Target mean nearest-neighbour distance for AlGaIn2O6 (P-6m2): a scan over pressure

We seek the pressure for which the mean nearest-neighbour distance of AlGaIn2O6 (P-6m2) equals 1.9346 Å within 0.0010 Å. The calculations are done with LDA using the unnamed code. Only the settings 0, 2, 4 and 8 GPa were available for the runs.

A first calculation at 8 GPa returns 1.9196 Å.

The value obtained so far is too low. Since pressure usually brings the atoms closer together, the search moves to 2 GPa. This run gives 1.9372 Å.

The results at 2 GPa and 8 GPa bracket the target. So 4 GPa, which lies in between, is tried next. The result is 1.9311 Å.

No setting meets the target of 1.9346 Å. The neighbouring settings 2 GPa and 4 GPa give results on either side of it, but neither lies within the tolerance. The closer of the two is 2 GPa, with 1.9372 Å. A straight line between the two results reaches the target at about 2.9 GPa.

For reference, every run from this screening is given below. The rows follow the order of execution.

| pressure (GPa) | mean nearest-neighbour distance (Å) |
|---|---|
| 8 | 1.9196 |
| 2 | 1.9372 |
| 4 | 1.9311 |